## Finding the shear strain between [001] and [110] that gives Ta (bcc) the wanted mean nearest-neighbour distance

We want to know at what shear strain between [001] and [110] the mean nearest-neighbour distance of Ta (bcc) comes to 2.849 Å, give or take 0.002 Å. To find out, we run r2SCAN in VASP 6.6.1. You can pick from 0, +1.12, +2.25 and +3.38 %, and no other settings are possible for the runs.

Starting at 0 %, we obtain 2.865 Å. The first run used the setting at one end of the range, and its result was already too high. That leaves only the settings on one side, so the next run uses +1.12 %, which gives 2.850 Å. We stop at +1.12 %, where the value of 2.850 Å meets the target. In total we made two runs.